## Screening of crystals of four elements for a given minimum direct gap

The aim was to find which of 14 crystals of four elements has a minimum direct gap of 0.639 eV, within 0.100 eV. Candidates were calculated one after another using SCAN in VASP. Structural relaxation was carried out earlier with a separate method, PBEsol. Each candidate is listed below with its known mean atomic mass.

| candidate | structure | mean atomic mass (u) |
|---|---|---|
| Cu2ZnSnS4 | I-4 | 54.9 |
| Sc2AlGaN4 | P4/mmm | 30.3 |
| MgZnCd2O4 | P3m1 | 47.3 |
| LaSc2SbO6 | R32 | 44.7 |
| HfTiPb2O6 | Pmm2 | 73.7 |
| ZnCdSi2O6 | R3 | 33.0 |
| MgZn4Te2Se3 | R3m | 77.8 |
| MgCd4Te2Se3 | R3m | 96.6 |
| Cs2GaAgCl6 | Fm-3m | 65.6 |
| BaFe2SnO6 | R3 | 46.4 |
| HfSiCO6 | P1 | 35.0 |
| MgTaNbO6 | P4_2nm | 43.8 |
| Rb2CdPbCl6 | P4/mmm | 70.3 |
| Ga2In2As3P | Pm | 78.1 |

For crystals of four elements, earlier results indicate that the minimum direct gap is mostly smaller where the mean atomic mass is higher. The choice of candidates follows this trend. The first candidate was Sc2AlGaN4, with a minimum direct gap of 1.201 eV. The last result exceeded the target. We therefore moved to a higher mean atomic mass and calculated HfSiCO6 (35.0 u), obtaining 5.265 eV. HfSiCO6 did not follow the rule of thumb, since its result lay further from the target. The mean atomic mass is thus only a partial guide. To lower the result, the next candidate needed a higher mean atomic mass. MgCd4Te2Se3, with 96.6 u, gave 0.695 eV. It is therefore the crystal that was looked for. The search required three runs.